Selection from crystals that contain arsenic by effective hole mass

Among 15 crystals that contain arsenic, an effective hole mass of 0.25 mₑ (tolerance 0.01 mₑ) is sought. Each candidate is calculated in turn with LDA using GPAW 26.7.0. Candidates and their minimum direct gap, from prior calculations:

| candidate | minimum direct gap (eV) |
|---|---|
| AlBAsN (P3m1) | 0.510 |
| Ga4As3P (P-43m) | 0.755 |
| ScGaAsP (R3m) | 1.252 |
| Al4AsP3 (P-43m) | 1.134 |
| Al2GaBAs4 (P-42m) | 0.980 |
| Al2SbAs (Pmn2_1) | 0.818 |
| Al3In3As5P (P3m1) | 0.477 |
| Mg2SiSnAs4 (I-4) | 1.089 |
| ZrRhAs (half-Heusler) | 1.469 |
| Al2In2As3P (Pm) | 0.770 |
| Al2AsP (R3m) | 2.118 |
| Ga3AlAs4 (I-42m) | 0.819 |
| Ca2AsCl (R-3m) | 1.321 |
| AlGa2InAs4 (P-4m2) | 0.426 |
| Ba2TaAsO6 (Fm-3m) | 2.228 |

Earlier results for crystals that contain arsenic show that those with a larger minimum direct gap mostly have a larger effective hole mass. This guides the choice.

Starting with Al2AsP gives an effective hole mass of 0.28 mₑ. The value is above the target, so ZrRhAs comes next. Its minimum direct gap, 1.469 eV, is smaller, and its result is 0.37 mₑ. Against expectation, ZrRhAs moved the result away from the target. The minimum direct gap is a rough guide only. To bring the value down, Al2GaBAs4 is taken next, with a smaller minimum direct gap of 0.980 eV. It gives 0.18 mₑ. A straight line through the last two results puts the target at a minimum direct gap of about 1.160 eV. Of the remaining candidates, Al4AsP3 comes nearest, with 1.134 eV. It gives 0.31 mₑ. Joining the last two results by a straight line, the target corresponds to a minimum direct gap near 1.063 eV. Next is Mg2SiSnAs4, at 1.089 eV, giving 0.25 mₑ. This is the crystal sought, and the search ends.